Finding a crystal with a given minimum direct gap among crystals that contain oxygen

This search looks through 11 crystals that contain oxygen for a minimum direct gap of 3.80 eV, within 0.10 eV. I ran HSE06+D3(BJ)-ATM calculations in the unnamed plane-wave code for one candidate after another. I took the structures from an earlier relaxation at the r2SCAN level. Below, each candidate is shown with its mean atomic mass, known in advance.

```
candidate          mean atomic mass (u)
NaMgGaO3 (C2/c)                   27.50
Ba3ZrTi2O9 (Amm2)                 49.53
YTaO4 (P-4m2)                     55.64
KTi2BiO6 (Fm-3m)                  43.98
MgZnO2 (Cm)                       30.42
SiO2 (P6_222)                     20.03
Bi4AsIO4 (C2/m)                  110.17
CaTiO3 (Amm2)                     27.19
ZrHfO4 (I-4m2)                    55.62
K6Si2O7 (P2_1/c)                  26.85
CaTiO3 (P4mm)                     27.19
```

I guide the choice by a trend seen in earlier results for crystals that contain oxygen: those with a higher mean atomic mass mostly have a smaller minimum direct gap.

Starting candidate: NaMgGaO3, result 4.11 eV. Since the value exceeds the target, I took KTi2BiO6, whose mean atomic mass is higher at 43.98 u. The result was 3.26 eV. Linear estimate: mean atomic mass of about 33.51 u. Nearest remaining candidate: MgZnO2, 30.42 u. Result: 3.79 eV. This crystal is the one I was looking for.